Question: which of 8 crystals of space group P3m1 that contain nitrogen has a minimum direct gap of 1.1 eV, within 0.1 eV? The minimum direct gap is calculated with LDA in ABINIT 10.8.3, one candidate at a time. All structures had been relaxed with r2SCAN before these calculations.

Candidates and their known mean atomic mass:

```
candidate   mean atomic mass (u)
GaAlN2                      31.2
ScGa2BN4                    31.4
YSc3In4N8                   49.7
Ga2InBN4                    40.1
YGa2BN4                     36.9
AlBN2                       16.5
ScBN2                       20.9
Sc3GaIn4N8                  48.5
```

Among crystals of space group P3m1 that contain nitrogen, a higher mean atomic mass mostly goes with a smaller minimum direct gap, according to earlier results. The choice of the next candidate follows this trend.

1. Run 1: Sc3GaIn4N8, minimum direct gap 0.9 eV.
2. Below target, so the next choice is Ga2InBN4, with a lower mean atomic mass of 40.1 u. It yields 1.0 eV.

With 1.0 eV, Ga2InBN4 lies within the tolerance. The search ends after two runs.